Finding a crystal with a set electron affinity among films that contain oxygen

Task: among 10 films that contain oxygen, find one with an electron affinity of 3.60 eV ± 0.10 eV. Each candidate is calculated separately with PBEsol in VASP 6.6.1. Geometries come from an earlier relaxation with PBE.

The candidates and their band gaps, as obtained in earlier calculations:

| candidate | crystal structure | film | band gap (eV) |
|---|---|---|---|
| GeO2(0001) | P3_221 | 5.8 Å | 1.8 |
| Ta2O5(100) | Cmmm | 7.7 Å | 2.5 |
| ZrO2(100) | Pca2_1 | 5.3 Å | 3.7 |
| SnO2(100) | rutile | 9.7 Å | 1.4 |
| TaNO(001) | P2_1/c | 7.7 Å | 1.9 |
| GeSnO4(010) | Cmmm | 10.0 Å | 0.8 |
| Rb2SnO2(100) | P2_12_12_1 | 11.8 Å | 2.0 |
| ScZnInO4(11-20) | R3m | 8.6 Å | 1.7 |
| TiSiO4(100) | Cmmm | 15.7 Å | 0.9 |
| Cd2As2O7(110) | C2/m | 11.1 Å | 1.7 |

In earlier results for films that contain oxygen, band gaps and electron affinities mostly move in opposite directions: a larger band gap, a smaller electron affinity. The selection follows this trend. Starting with SnO2(100), the electron affinity comes out at 6.61 eV. The value exceeds the target, so the next candidate has a larger band gap. Ta2O5(100), at 2.5 eV, gives 4.01 eV. Too high, so next comes a crystal with a larger band gap: ZrO2(100), at 3.7 eV. It gives 3.58 eV. The crystal fits the target 3.60 eV. The search is finished.